### Tuning the volume per atom of Na5PF2 (P4/mmm) by pressure

The task is to find the pressure that brings the volume per atom of Na5PF2 (P4/mmm) to 14.660 Å³ within 0.300 Å³. To this end, calculations were performed with PBE+D3(BJ) in VASP. It should be noted that results can be obtained only at 0, 3, 6, 9 and 12 GPa.

The initial run was made at 0 GPa and produced 20.005 Å³.

It is established that pressure lowers the volume per atom. Given that the value so far is too high, the next setting to examine is 6 GPa, and its result is 16.250 Å³.

On a straight-line estimate through the last two results, the target lies at about 8.5 GPa. The next run was therefore made at 9 GPa, the nearest possible setting, and gave 15.378 Å³.

A linear estimate from the last two results places the target at about 11.5 GPa. The run was made at 12 GPa, the closest setting available, and yielded 14.701 Å³.

This lies within the tolerance of the target, and the search is concluded after four runs.